This search aims to find the strain along [110] under uniaxial stress at which ZrCo2Si2 (I4/mmm) attains a mean nearest-neighbour distance of 2.3736 Å, to within 0.0007 Å, using SevenNet-0 calculations in SevenNet 0.13.0. Only the settings -2.25, -1.5, -0.75 and 0 % were available for the calculations, and any answer must be drawn from them.

A first calculation at −0.75 % gives 2.3691 Å.

The value so far was too low. Because stretching a crystal usually moves its atoms apart, the next run used 0 %, which gave 2.3736 Å. That is close enough to the target of 2.3736 Å, and the search is complete after two runs.